For In2Ge2O7 (C2/m), the biaxial strain in the (001) plane is varied until the minimum direct gap comes to 3.749 eV within 0.020 eV. Runs use GPAW with HSE06@PBE. Geometries were relaxed with PBEsol in a preceding step. Each run must use one of the following settings: -1.5, 0, +1.5 and +3 %.

The first run, at -1.5 %, gives 3.874 eV. The first run used an end of the available range and gave a value above the target. Only settings on one side remain, so +1.5 % is run next. It gives 3.626 eV.

Drawing a straight line through the last two runs puts the target at about 0.0 %. The run at 0 %, nearest to it, gives 3.761 eV. This meets the target 3.749 eV within the tolerance. The search ends here, after three runs.